A target density among crystals with the antifluorite structure

One of 10 crystals with the antifluorite structure is to be found whose density is 6.578 g/cm³, to within 0.200 g/cm³. PBE calculations in the unnamed plane-wave code treat one candidate at a time. Already known for every candidate is its mean atomic mass:

```json
[
  {"candidate": "Na2Zr", "mean atomic mass (u)": 46},
  {"candidate": "Ag2I", "mean atomic mass (u)": 114},
  {"candidate": "B2F", "mean atomic mass (u)": 14},
  {"candidate": "Ga2Se", "mean atomic mass (u)": 73},
  {"candidate": "Mg2Si", "mean atomic mass (u)": 26},
  {"candidate": "Co2F", "mean atomic mass (u)": 46},
  {"candidate": "Tl2Se", "mean atomic mass (u)": 163},
  {"candidate": "Cs2Mg", "mean atomic mass (u)": 97},
  {"candidate": "Be2Ge", "mean atomic mass (u)": 30},
  {"candidate": "In2Se", "mean atomic mass (u)": 103}
]
```

For crystals with the antifluorite structure, a higher mean atomic mass has mostly gone with a higher density in earlier results, and the choice follows this.

Starting with Na2Zr, the calculation gives 2.113 g/cm³.

The result is below the target. A higher mean atomic mass is needed, so Ag2I (114 u) comes next and gives 6.489 g/cm³.

This crystal meets the target 6.578 g/cm³, and the search ends.